The share of Nb replaced by Zr is varied until the distance to the site's neighbours of Nb3Al (Pm-3n), calculated with PBEsol in GPAW 26.7.0, lies within 0.0009 Å of 3.0287 Å. Calculations are available only at 0, 4.17, 8.33 and 16.67 %.

A first run at 16.67 % yields 3.0368 Å. At the first setting, which lies at one end of those available, the value is too high. It follows that the next candidate is 8.33 %. This run gives 3.0290 Å. The result is within the tolerance, and no further run is needed.